Setting the volume per atom of SiGe (zinc blende) by variation of share of Si replaced by Sn

Target: volume per atom of SiGe (zinc blende) equal to 21.8 Å³, within 0.4 Å³. The share of Si replaced by Sn needed is found from PBE calculations in the unnamed code. Only the settings 0, 25, 50, 75 and 100 % are available for calculation.

A first run at 50 % gives 25.7 Å³. Too high, but one run does not show which way to go. At 25 %, 23.7 Å³ is obtained.

The linear estimate is about 1 %. Nearest setting: 0 %. Result: 21.9 Å³. This is within the tolerance, and the search ends.

All runs are collected below in the order performed.

| share replaced (%) | volume per atom (Å³) |
|---|---|
| 50 | 25.7 |
| 25 | 23.7 |
| 0 | 21.9 |